Task: find the biaxial strain in the (0001) plane that gives Ga2O3 (R-3c) a mean nearest-neighbour distance of 1.9276 Å, within 0.0008 Å. The answer comes from GFN1-xTB calculations done in tblite 0.8.0. Runs can only be done at -1, -0.5, 0, +0.5 and +1 %.

The search starts at 0 %. The result is 1.9335 Å. The current result is too high, and stretching a crystal usually moves its atoms apart. The search therefore continues with -1 %, which gives 1.9252 Å. A straight line through the last two points crosses the target at about -0.71 %. Of the available settings, -0.5 % is nearest. It gives 1.9293 Å. The search ends without a match. Between -1 % and -0.5 %, two adjacent settings, the result passes 1.9276 Å, yet neither lands within the tolerance. -0.5 % comes closest, giving 1.9293 Å. Interpolating linearly between them gives a setting of about -0.71 %.